The question here is at which thickness of a film with (001) faces the band gap of BeO (P4_2/mnm) reaches 5.85 eV, to within 0.01 eV. We answer it with WC calculations in GPAW with local orbitals. The geometries used here come from an earlier relaxation with r2SCAN. Only the settings 5.4, 8.1, 10.8 and 13.4 Å are available for runs.

A first calculation at 8.1 Å yields 6.00 eV. Too high, then, and with one run there is no telling which direction helps. A run at 5.4 Å follows and yields 5.85 eV. That is close enough to the target of 5.85 eV, and the search stops after two runs.